The aim here is to identify, among 12 crystals that contain magnesium, a crystal whose effective electron mass equals 0.426 mₑ within 0.050 mₑ. Candidates are calculated one after another with vdW-DF-cx in SIESTA. The crystal structures had been relaxed beforehand with PBEsol. The table below lists the band gap of each candidate, taken from earlier calculations.

```json
[
  {"candidate": "MgZnSe2", "structure": "P6_3mc", "band gap (eV)": 1.87},
  {"candidate": "Mg2SiSnN4", "structure": "I-4", "band gap (eV)": 2.27},
  {"candidate": "Mg2TiO4", "structure": "Imma", "band gap (eV)": 2.73},
  {"candidate": "Cs2MgCdBr6", "structure": "P-3m1", "band gap (eV)": 3.43},
  {"candidate": "MgZn2CdS4", "structure": "R3m", "band gap (eV)": 1.84},
  {"candidate": "Mg8Se3S5", "structure": "P3m1", "band gap (eV)": 2.85},
  {"candidate": "MgZn2CdO4", "structure": "Amm2", "band gap (eV)": 0.79},
  {"candidate": "Cs2MgCdBr6", "structure": "P-6m2", "band gap (eV)": 3.35},
  {"candidate": "CsMgBr3", "structure": "P6_3/mmc", "band gap (eV)": 4.39},
  {"candidate": "MgGeN2", "structure": "Pna2_1", "band gap (eV)": 2.86},
  {"candidate": "Mg5TeS4", "structure": "I-4m2", "band gap (eV)": 1.79},
  {"candidate": "MgTaNbO6", "structure": "P-42_1m", "band gap (eV)": 2.33}
]
```

Among crystals that contain magnesium, a larger band gap has in earlier results mostly gone together with a larger effective electron mass. The search draws on this tendency.

For MgGeN2, the first candidate, the calculation yields 0.243 mₑ.

To raise the result, the search moves to a larger band gap, selecting Cs2MgCdBr6 (P-6m2) (3.35 eV). The value obtained is 0.409 mₑ.

This identifies the crystal sought, and the search concludes after two runs.